This section reports on a search among 9 crystals of two elements for one with a minimum direct gap of 1.54 eV, with a tolerance of 0.20 eV. Each candidate is calculated in turn with DD-r2SCANH in VASP. The geometries were not relaxed in the present calculations. They had been relaxed earlier with r2SCAN+D3(BJ).

The search can draw on the mean atomic mass, which is known for each candidate and listed below.

```
candidate         mean atomic mass (u)
InSe (R3m)                          97
PtO2 (CdI2 type)                    76
C5F4 (P2_1/c)                       15
InTe (R3m)                         121
SnS2 (P6_3mc)                       61
MoS2 (P6_3/mmc)                     53
SiO2 (CdI2 type)                    20
HgSe (P3_221)                      140
GeO2 (CdI2 type)                    35
```

Among crystals of two elements, earlier results indicate that a higher mean atomic mass mostly goes with a smaller minimum direct gap. The selection of candidates is guided accordingly.

The search started from GeO2, for which the calculated minimum direct gap is 6.98 eV.

The last result is too high, so a crystal with a higher mean atomic mass was taken next: InTe, with a mean atomic mass of 121 u. It gave 1.20 eV.

The result lies below the target. Accordingly, InSe was selected, whose mean atomic mass of 97 u is lower. Its calculation yielded 1.43 eV.

This crystal is therefore the one sought, and the search is concluded after three runs.